We look for a crystal with a defect formation energy of 2.59 eV, give or take 0.10 eV, among 9 tungsten vacancies. Each candidate is calculated in turn with SevenNet-l3i5 in SevenNet. From earlier calculations, the maximum shift of a host atom of each candidate is already known. The values are listed below.

| candidate | crystal structure | defect | max. shift of a host atom (Å) |
|---|---|---|---|
| W2Si3Ge | Pm | W vacancy (next to 1 Ge and 9 Si), cell of 23 atoms | 0.114 |
| WN | wurtzite | W vacancy, cell of 35 atoms | 0.128 |
| TaWSe4 | – | W vacancy, sheet, cell of 35 atoms | 0.137 |
| CrW2MoN4 | Cm | W vacancy (site 2 of 2), cell of 23 atoms | 0.727 |
| WS2 | – | W vacancy, sheet, cell of 35 atoms | 0.047 |
| HfWN2 | P-6 | W vacancy (site 3 of 3), cell of 35 atoms | 0.129 |
| NbWCN | Pmm2 | W vacancy, cell of 31 atoms | 0.170 |
| WSiC2 | P6_3mc | W vacancy, cell of 31 atoms | 0.171 |
| AlW2N | P6_3/mmc | W vacancy, cell of 31 atoms | 0.202 |

In tungsten vacancies, as earlier results show, the defect formation energy mostly decreases as the maximum shift of a host atom becomes larger. This served as our guide in the search.

For the W vacancy in W2Si3Ge, the first candidate, the calculated defect formation energy is 2.94 eV. To bring the value down, we take the W vacancy in WSiC2, which has a larger maximum shift of a host atom (0.171 Å). This gives 2.60 eV. This is the crystal we were looking for, so the search ends here.